At which pressure does the minimum direct gap of MgF2 (Pa-3) reach 7.0 eV, within 0.1 eV? Calculations with PBEsol in SIESTA 5.4.2 answer this. Runs are possible only at 0, 5, 10 and 20 GPa.

Run 1 at 0 GPa: 6.6 eV.

The first run was made at an end of the range, and its value falls short of the target. This leaves settings on one side only, and 10 GPa, run next, gives 7.2 eV.

A straight line through the last two runs reaches the target at about 6.7 GPa. The nearest available setting, 5 GPa, gives 7.0 eV.

This is within the tolerance, so the search ends.